What share of N replaced by As puts the entropy at 298 K of BN (zinc blende) at 14.35 J/(K·mol of atoms)? Within 0.60 J/(K·mol of atoms) is good enough. We try settings one by one with PET-OMAD-S in UPET. The choices are 0, 25, 50, 75 and 100 %. Those are the only settings we can run.

We start at 0 %. That gives 3.61 J/(K·mol of atoms). Too low at the extreme setting. So we can drop that end and look only the other way. 50 % is next. The result is 11.91 J/(K·mol of atoms). Draw a straight line through the last two runs. It hits the target at about 65 %. The nearest setting we can use is 75 %. There we get 14.09 J/(K·mol of atoms). That does it. The value at 75 % is 14.09 J/(K·mol of atoms), within range of 14.35 J/(K·mol of atoms).